### A search among tantalum interstitials in crystals that contain oxygen for a prescribed defect formation energy

Objective: one of 9 tantalum interstitials in crystals that contain oxygen with a defect formation energy of 4.304 eV, to within 0.090 eV. Method: PBEsol in VASP, one candidate per run. For each candidate, the maximum shift of a host atom is available from earlier calculations and is given in the table below.

```
candidate   crystal structure                             defect  max. shift of a host atom (Å)
Ba2LaTaO6                C2/m  Ta interstitial, cell of 31 atoms                           0.68
BaLi2Ta2O7             I4/mmm  Ta interstitial, cell of 25 atoms                           2.52
TaNbO5                     Pm  Ta interstitial, cell of 29 atoms                           0.90
LiTaO3                    R-3  Ta interstitial, cell of 41 atoms                           2.00
LuScTa2O8                  P2  Ta interstitial, cell of 25 atoms                           0.34
YTaO4                    P2/c  Ta interstitial, cell of 25 atoms                           0.26
LaLuTa2O8                  C2  Ta interstitial, cell of 25 atoms                           0.33
LuYTa2O8                   C2  Ta interstitial, cell of 25 atoms                           0.29
LaYTa2O8                   P2  Ta interstitial, cell of 25 atoms                           0.31
```

Candidates are ordered using a trend found earlier for tantalum interstitials in crystals that contain oxygen, in which a larger maximum shift of a host atom mostly goes with a lower defect formation energy.

The first calculation, for the Ta interstitial in LiTaO3, yields 3.479 eV. The result is too low. Next is a crystal with a smaller maximum shift of a host atom: the Ta interstitial in TaNbO5, with 0.90 Å. It gives 1.527 eV. The value for the Ta interstitial in TaNbO5 does not follow the expected dependence on maximum shift of a host atom. The search proceeds with the remaining candidates. Since the last result is too low, the next candidate has a smaller maximum shift of a host atom: the Ta interstitial in YTaO4, at 0.26 Å, giving 4.372 eV. With this result, the crystal matching the target of 4.304 eV is found.